The target is a Fermi velocity of 5.812 ×10⁵ m/s for AlRu (CsCl type), within 0.010 ×10⁵ m/s. The setting to vary is biaxial strain in the (110) plane. Each run uses r2SCAN+SOC in VASP. The geometries were not relaxed in this step. They had been relaxed with r2SCAN before. The settings at which a calculation may be performed are restricted to -1.5, -0.75, 0, +0.75 and +1.5 %.

Start at 0 %. The result is 5.748 ×10⁵ m/s.

The value is below the target. The direction is not yet known. A second run at −0.75 % gives 5.815 ×10⁵ m/s.

The target is 5.812 ×10⁵ m/s, and this is within the tolerance. We stop here.

For exactly 5.812 ×10⁵ m/s, interpolation between the runs gives about −0.716 %.